The biaxial strain in the (100) plane is sought at which Zr3Hf3Al2N2 (Amm2) has a volume per atom of 17.67 Å³, with a tolerance of 0.04 Å³. Calculations with PET-OMat-S in UPET decide the question. Only the settings 0, +1.2, +2.4 and +3.6 % can be computed.

A first calculation at +1.2 % returns 17.42 Å³. It is known that stretching a crystal usually gives it more volume. With the present value too low, the next run uses +3.6 % and gives 17.92 Å³.

Assuming a straight line through the last two results, the target lies near +2.4 %. The run is made at the closest available setting, +2.4 %, and gives 17.68 Å³. The deviation from 17.67 Å³ is within the tolerance. The search is complete after three runs.